The task is to find, among 13 films that contain tungsten, a crystal with a surface energy of 2.39 J/m², give or take 0.07 J/m². Calculations with r2SCAN, carried out in VASP 6.6.1, are made for one candidate after another.

The mean nearest-neighbour distance of every candidate is already known from earlier calculations, as the following table shows.

| candidate | crystal structure | film | mean nearest-neighbour distance (Å) |
|---|---|---|---|
| ZnWO4(001) | P2/c | 12.3 Å | 1.856 |
| TaWN2(100) | Imm2 | 8.7 Å | 2.132 |
| WMoC(100) | Pca2_1 | 12.1 Å | 2.081 |
| TiWO4(100) | Pmn2_1 | 7.1 Å | 1.881 |
| HfWC(11-20) | P3m1 | 7.7 Å | 2.108 |
| NbW3(010) | Cmmm | 6.8 Å | 2.727 |
| W5Mo(100) | C2/m | 14.2 Å | 2.684 |
| RhW(100) | Pmma | 8.8 Å | 2.609 |
| W3Mo2(010) | Fmmm | 4.5 Å | 2.587 |
| WB(110) | I4_1/amd | 4.4 Å | 2.035 |
| WGe2(100) | I4/mmm | 6.6 Å | 2.620 |
| W6C5(110) | C2/m | 4.4 Å | 2.016 |
| VWSi4(010) | Cmmm | 3.9 Å | 2.458 |

In earlier results for films that contain tungsten, a larger mean nearest-neighbour distance has mostly been accompanied by a higher surface energy. We use this trend to decide which of the candidates to examine. Our first calculation is for RhW(100), and it returns a surface energy of 2.58 J/m². That result is too high, so a crystal with a smaller mean nearest-neighbour distance comes next: W3Mo2(010), whose mean nearest-neighbour distance is 2.587 Å. It gives 3.15 J/m². Contrary to the rule of thumb, W3Mo2(010) takes us further from the target. The mean nearest-neighbour distance evidently does not decide everything, and we carry on. Because the last value is too high, the next candidate should have a smaller mean nearest-neighbour distance. TaWN2(100), at 2.132 Å, is chosen and yields 2.42 J/m². This is within the tolerance around the target of 2.39 J/m², so the crystal sought has been found.